Among 9 crystals of space group P4mm, a density of 7.27 g/cm³ (tolerance 0.20 g/cm³) is sought. Each candidate is calculated in turn with PET-OMat-S using UPET. Known values of mean atomic mass for the candidates:

```
candidate,mean atomic mass (u)
Ti2Al3IrRu4,77.32
TiAlWMo,88.66
Na2Re2AsP,87.38
KIn2AsC,71.13
Ce2AlCo2As,83.33
CsTi2PC,54.33
Mn3Cu3Sn2,74.11
Li4Mn4As3P,41.94
CoNi2RuSi8,41.84
```

The choice follows a trend seen in earlier results for crystals of space group P4mm: where the mean atomic mass is higher, the density is mostly higher.

Run 1 is KIn2AsC. Its density is 4.35 g/cm³.

The value is below the target, so TiAlWMo comes next. Its mean atomic mass, 88.66 u, is higher, and its result is 9.26 g/cm³.

From the last two points, a linear estimate points to a mean atomic mass of roughly 81.56 u. Ce2AlCo2As, with 83.33 u, is the nearest candidate left. Its result is 7.04 g/cm³.

Joining the last two results by a straight line, the target corresponds to a mean atomic mass near 83.88 u. Next is Na2Re2AsP, at 87.38 u, giving 7.63 g/cm³.

Outcome: none. Interval for the mean atomic mass, from the results and the search rule: 83.33 u to 87.38 u. Untried candidates in that interval: none. Closest result: Ce2AlCo2As, 7.04 g/cm³.